# Hunting through crystals of space group I4/mmm that contain bismuth for a target density

Among 13 crystals of space group I4/mmm that contain bismuth, I looked for a density of 7.2 g/cm³ to within 0.2 g/cm³, calculating one candidate at a time with MACE-MPA-0 in MACE. Here is the mean atomic mass of each candidate, known in advance:

| candidate | mean atomic mass (u) |
|---|---|
| KLaBi | 129.0 |
| Pb4Bi2O | 180.4 |
| SrCdFeBi | 116.2 |
| CsLaBi | 160.3 |
| GeBi4 | 181.7 |
| PdBi2 | 174.8 |
| La2BiO2 | 103.8 |
| NaLaBi | 123.6 |
| Cd4Bi2O | 126.2 |
| Ca4Bi2S | 87.2 |
| RbLaBi | 144.5 |
| PtBi2 | 204.3 |
| Zr4Bi4C | 134.8 |

In earlier results for crystals of space group I4/mmm that contain bismuth, a higher mean atomic mass is mostly paired with a higher density. I used that pattern to decide which candidate to try.

I began with Cd4Bi2O and got 8.7 g/cm³. Since the value is too high, I chose La2BiO2, with a mean atomic mass of 103.8 u, which is lower. The result is 7.3 g/cm³. This crystal fits the target of 7.2 g/cm³, and I stopped there after two runs.